## Si3GeSnC3 (P3m1): lattice parameter a as controlled by pressure

The aim is to find the pressure at which Si3GeSnC3 (P3m1) has a lattice parameter a of 3.31 Å (tolerance 0.01 Å). Calculations were run with SevenNet-l3i5 in SevenNet 0.13.0. The available settings are limited to 0, 3, 6, 9 and 12 GPa.

At 0 GPa, the starting point, the result is 3.33 Å. The value so far is too high. Since pressure usually shortens the lattice parameters, the next run used 3 GPa, which gave 3.31 Å. This meets the target within the tolerance, and the search finished after two runs.